This search concerns SiGePbC (R3m). We want the pressure at which its lattice parameter c is 24.4655 Å, within 0.0700 Å. All runs use PBEsol in Quantum ESPRESSO 7.5. You can run the calculation at 0, 4, 8 and 16 GPa, but at no other setting.

The search starts at 4 GPa, with a result of 24.5930 Å. With 16 GPa we get 23.6789 Å. We chose this setting because the last value was too high and pressure usually shortens the lattice parameters. Between 4 GPa and 16 GPa the target must be crossed. So the next run is at 8 GPa. This gives 24.2349 Å. Settings 4 GPa and 8 GPa sit next to each other. The target 24.4655 Å falls between their results. Neither is close enough. The nearer one is 4 GPa, with 24.5930 Å. Drawing a line between them, we reach the target at about 5.4 GPa.